The goal is an in-plane stress of −4.63 GPa for InGaZnO4 (R3m), within 0.40 GPa, by adjusting the biaxial strain in the (0001) plane. The runs below were done with PET-OMAD-S+D3(BJ) in UPET. The set of settings is fixed at -1.5, -0.75, +0.75 and +1.5 %, and runs outside that set are not possible.

At +1.5 % the result is 3.83 GPa.

The value so far is too high. Since more stretching needs more tensile stress, the next setting to try is +0.75 %, which gives 2.00 GPa.

From a straight line through the two most recent results, the target should be at about −1.97 %. The run at −1.5 %, as close as possible to that, gives −4.42 GPa.

This result is close enough to −4.63 GPa, and the search ends after three runs.